At which biaxial strain in the (001) plane does AlP (zinc blende) attain a minimum direct gap of 3.01 eV, within 0.02 eV? The question was addressed by a series of PBEsol calculations in FLEUR MaX-R8.1. Of all conceivable settings, runs are possible only at -1, 0, +1 and +2 %.

Starting at 0 % gave 3.14 eV. Being above the target, this value calls for a second run to show which way to go. At -1 %, 3.19 eV was obtained. From a straight line through the last two points, the target is expected at approximately +2.6 %, so the nearest available setting, +2 %, was used next, giving 2.86 eV. A linear estimate from the last two results places the target near +0.6 %. The closest available setting is +1 %, which gave 3.00 eV. With this result inside the tolerance, the search was concluded after four runs.